### Among sheets that contain vanadium, one crystal with the wanted net spin moment per atom

Among 13 sheets that contain vanadium, a crystal is sought whose net spin moment per atom is 0.407 μB, within 0.010 μB. Each candidate is calculated in turn with PBE, using VASP. For each candidate, previous calculations provide the density of states near the Fermi level, as shown below.

\begin{tabular}{lr}
\hline
candidate & DOS within 0.2 eV of the Fermi level (states/eV per atom) \\
\hline
VBiTe3 & 0.5 \\
ZrTiV2S8 & 0.5 \\
Ti2VSe2S4 & 0.5 \\
V2SbPSe6 & 0.8 \\
V2WS6 & 0.5 \\
VPt2S6 & 0.4 \\
ZrTiVS6 & 0.5 \\
Ta2V2Te4Se3S & 0.4 \\
VO2 & 0.5 \\
VMo2S6 & 0.3 \\
VPt2Te6 & 0.5 \\
VSnS4 & 0.4 \\
VAsBr & 1.0 \\
\hline
\end{tabular}

The choice is guided by earlier results for sheets that contain vanadium: in these, a higher density of states near the Fermi level mostly accompanies a larger net spin moment per atom. Starting with VMo2S6, the result is 0.036 μB. The result falls short of the target, so the search turns to a higher density of states near the Fermi level. With V2SbPSe6, whose density of states near the Fermi level is 0.8 states/eV per atom, the value is 0.400 μB. The crystal therefore meets the requirement, and the search stops after two runs.